The aim is to identify which of 10 crystals of space group R3m has an elastic constant C11 of 361 GPa, within 10 GPa. The elastic constant C11 is calculated for one candidate at a time, using MACE-MPA-0 in MACE. Values of the volume per atom from earlier calculations are available for each candidate and are shown in the table below.

| candidate | volume per atom (Å³) |
|---|---|
| In4BiSbP2 | 32.0 |
| Si9Sn | 21.8 |
| Zn4Al7Ga | 17.8 |
| Mg2PCl | 25.4 |
| Ga2In3Sb4As | 32.4 |
| ZrNbSiN | 14.8 |
| CoNiSi2Sb2 | 16.9 |
| ZrHfAl4C5 | 12.1 |
| Sc2Hf3PC4 | 13.7 |
| GaAlAs2 | 23.5 |

In earlier results for crystals of space group R3m, those with a larger volume per atom have mostly shown a lower elastic constant C11. The search makes use of this relation when selecting candidates.

The first calculation is carried out for Sc2Hf3PC4 and yields an elastic constant C11 of 342 GPa. The value lies below the target. The search therefore moves to ZrHfAl4C5, whose volume per atom of 12.1 Å³ is smaller, and obtains 366 GPa. This crystal meets the criterion, and no further candidates need to be examined.